Picking one of the crystals of three elements by its effective electron mass

We look for an effective electron mass of 0.27 mₑ, within 0.01 mₑ, among 10 crystals of three elements. Each candidate is calculated in turn with LDA in ABINIT. Before these calculations, the structures had been relaxed with r2SCAN.

For each candidate, the band gap is already available from earlier work. The table lists them.

```
candidate         structure  band gap (eV)
YGa5N6                P-3m1           0.40
HfGeO4                P-4m2           1.15
Cs4HgP2                R-3m           0.56
CsGeBr3    cubic perovskite           0.55
ZrSiC2                  R3m           0.94
ScInN2               P4/mmm           0.45
CsGeI3     cubic perovskite           0.53
Sr3PbO4               Pm-3m           1.56
YIn5N6                P-3m1           0.38
Si2GeC                I-42d           0.47
```

The choice is guided by a trend seen earlier for crystals of three elements. Those with a larger band gap mostly show a larger effective electron mass.

Candidate 1 is YIn5N6. The calculation gives 0.09 mₑ.

The result is too low. We move to a crystal with a larger band gap, HfGeO4 (1.15 eV), which gives 0.26 mₑ.

That matches the target 0.27 mₑ within the tolerance, and the search ends after two runs.